The question is which of 12 crystals that contain antimony has a volume per atom of 25.465 Å³. A tolerance of 0.600 Å³ is allowed. Each candidate is calculated one at a time with r2SCAN-L in VASP.

For every candidate, the mean atomic mass is already known. It is listed below.

```json
[
  {"candidate": "In4BiSb3 (I4mm)", "mean atomic mass (u)": 129},
  {"candidate": "GaSbN2 (R-3m)", "mean atomic mass (u)": 55},
  {"candidate": "AlSb (Cm)", "mean atomic mass (u)": 74},
  {"candidate": "B5SbAs4 (R3m)", "mean atomic mass (u)": 48},
  {"candidate": "GaIn4B3Sb8 (P3m1)", "mean atomic mass (u)": 96},
  {"candidate": "BSb (wurtzite)", "mean atomic mass (u)": 66},
  {"candidate": "B3Sb2P (Cmc2_1)", "mean atomic mass (u)": 51},
  {"candidate": "B2SbAs (Cm)", "mean atomic mass (u)": 55},
  {"candidate": "CaAuSb (P6_3mc)", "mean atomic mass (u)": 120},
  {"candidate": "SbNO (I2_12_12_1)", "mean atomic mass (u)": 51},
  {"candidate": "BaSbH (R3m)", "mean atomic mass (u)": 87},
  {"candidate": "AuPd2SnSb (P3m1)", "mean atomic mass (u)": 130}
]
```

Among crystals that contain antimony, a higher mean atomic mass mostly goes with a larger volume per atom. Earlier results show this. We use it to pick the next candidate. The first calculation is for B2SbAs. It yields 15.925 Å³. This is too low. So a crystal with a higher mean atomic mass comes next. That is GaIn4B3Sb8, with a mean atomic mass of 96 u. It gives 27.729 Å³. Draw a straight line through the last two points. It meets the target near a mean atomic mass of 88 u. BaSbH is closest, at 87 u, and yields 30.329 Å³. This result of BaSbH runs against the guide. So the mean atomic mass is not the only thing that counts. We go on with the search. Since the value is above the target, BSb follows, its mean atomic mass of 66 u being lower. It returns 18.099 Å³. A linear estimate asks for a mean atomic mass of about 79 u. Of the remaining crystals, AlSb is nearest, with 74 u. This gives 25.604 Å³. This crystal is the one we were looking for. The search ends.